Question: at which share of Se replaced by S does the volume per atom of K2Se (antifluorite) reach 36.809 Å³, within 0.200 Å³? Calculations with PBE in VASP 6.6.1 answer it. The set of possible settings is fixed. It consists of 0, 25, 50, 75 and 100 %.

At 0 %, the first run gives 38.823 Å³.

A value that is too high at an end setting leaves one direction open. The search takes that direction. 50 % gives 36.723 Å³.

The target was 36.809 Å³. This result is within the tolerance, so the search ends.